## Screening films with (0001) faces that contain tin by net spin moment per atom

Target: a net spin moment per atom of 1.945 μB, give or take 0.020 μB. Candidates: 8 films with (0001) faces that contain tin. Method: r2SCAN in the unnamed plane-wave code, one crystal per run. The geometries come from an earlier relaxation with PBEsol, not from the method used for the values. Earlier calculations give the density of states near the Fermi level for each candidate, as follows.

| candidate | crystal structure | film | DOS within 0.2 eV of the Fermi level (states/eV per atom) |
|---|---|---|---|
| Mn3Ni3Sn2(0001) | – | 8 Å, Ni at the surface | 0.539 |
| Mn3Sn(0001) | P6_3/mmc | 6.4 Å | 0.894 |
| Fe3Sn(0001) | – | 8 Å, Sn at the surface | 0.807 |
| GaFe6Sn(0001) | – | 8 Å, Ga at the surface | 0.773 |
| Fe6GeSn(0001) | – | 8 Å, Ge at the surface | 0.858 |
| Fe6SiSn(0001) | – | 8 Å, Si at the surface | 0.859 |
| Ti3Mn3Sn2(0001) | – | 8 Å, Ti at the surface | 0.799 |
| Mn3Fe3Sn2(0001) | – | 8 Å, Fe at the surface | 0.987 |

Among films with (0001) faces that contain tin, a higher density of states near the Fermi level has mostly gone with a larger net spin moment per atom in earlier results, so the search uses that. The first run, for Fe6GeSn(0001), gives 1.971 μB. Above target. Next is Ti3Mn3Sn2(0001), with a lower density of states near the Fermi level of 0.799 states/eV per atom. Result: 0.795 μB. The value falls short. A higher density of states near the Fermi level should help, so Fe3Sn(0001), at 0.807 states/eV per atom. It gives 1.955 μB. This crystal meets the condition, and the search ends here.